For NbO2 (I4_1/amd), the density of states near the Fermi level depends on share of Nb replaced by V. The aim is a value of 0.626 states/eV per atom, within 0.020 states/eV per atom. The calculations are done with LDA in GPAW. The settings at which a calculation may be performed are restricted to 0, 25, 50, 75 and 100 %.

Start at 50 %. The result is 0.551 states/eV per atom. The value is below the target. The direction is not yet known. A second run at 100 % gives 0.669 states/eV per atom. A linear estimate puts the target near 82 %. The nearest setting available is 75 %. There the result is 0.615 states/eV per atom. The target is 0.626 states/eV per atom, and this is within the tolerance. We stop here.